**Search among point defects in crystals that contain platinum for a given maximum gap near the Fermi level**

Task: find which of 9 point defects in crystals that contain platinum has a maximum gap near the Fermi level of 0.435 eV, within 0.080 eV. The maximum gap near the Fermi level is calculated for one candidate at a time with PBEsol in GPAW. From earlier calculations, the candidates have the following values of distance to the site's neighbours:

```
candidate  crystal structure                             defect  mean distance to neighbours (Å)
ZrPtGe          half-Heusler         Ir-doped, cell of 24 atoms                            2.630
K2PtH4                I4/mmm         Ca-doped, cell of 28 atoms                            2.520
CsRbPtI6               F-43m         Ba-doped, cell of 36 atoms                            3.817
ZrPtSi          half-Heusler         Sb-doped, cell of 24 atoms                            2.714
PtSe2                      –  Te-doped, sheet, cell of 36 atoms                            2.627
PtSn2Se5S                  –                      25% In, sheet                            2.707
Cs2PtH6                Fm-3m         Sb-doped, cell of 36 atoms                            1.919
PtSnSe4                    –                      25% Al, sheet                            2.562
Li2PtH4               I4/mmm         In-doped, cell of 28 atoms                            1.773
```

For point defects in crystals that contain platinum, the maximum gap near the Fermi level is mostly smaller where the distance to the site's neighbours is larger, according to earlier results. The next candidate is chosen on this basis.

1. The first candidate is Te-doped PtSe2, with a maximum gap near the Fermi level of 1.298 eV.
2. Since the value is too high, the next candidate is Sb-doped ZrPtSi, whose distance to the site's neighbours is larger (2.714 Å). Result: 1.298 eV.
3. The result lies above the target, so the search moves to a larger distance to the site's neighbours. Ba-doped CsRbPtI6, at 3.817 Å, gives 0.265 eV.

After three runs, the search stops with no crystal found. The results and the guiding rule place the required distance to the site's neighbours between 2.714 Å and 3.817 Å. None of the remaining candidates lies there, and the nearest value obtained is 0.265 eV, for Ba-doped CsRbPtI6.